For Al3GaIn2N6 (Cm), the strain along [010] under uniaxial stress giving a volume per atom of 12.183 Å³ within 0.009 Å³ is sought by calculation (PBEsol, VASP). Available settings for the runs: -1.6, -0.8, 0, +0.8 and +1.6 %. No other values can be run.

Run 1, at 0 %, gives 12.166 Å³.

Value too low at this point. Because stretching a crystal usually gives it more volume, the correction points toward +0.8 %. Run at +0.8 %: 12.212 Å³. The target 12.183 Å³ falls between the results of the neighbouring settings 0 % and +0.8 %. Neither is within tolerance. Best available: 0 %, 12.166 Å³. By linear interpolation the target would be reached near +0.30 %.